The aim here is to find the strain along [11-20] under uniaxial stress at which the density of AlMo4C3 (P6_3/mmc) reaches 7.57 g/cm³, to within 0.01 g/cm³. This was done with calculations using r2SCAN in VASP. Because the available runs cover just -3, -1.5, 0, +1.5 and +3 %, the question can only be answered to the resolution of these settings.

I started at -3 %, which gives 7.84 g/cm³. It is known that stretching a crystal usually lowers its density. As the result up to this point was too high, this pointed towards 0 %, which gave 7.66 g/cm³.

A linear estimate based on the last two runs gives about +1.5 %. The nearest available setting is +1.5 %, and there the result is 7.61 g/cm³. A straight line through the last two runs reaches the target at about +2.7 %. The nearest available setting is +3 %, which gives 7.57 g/cm³. The result is within the tolerance of the target, so the search finished after four runs.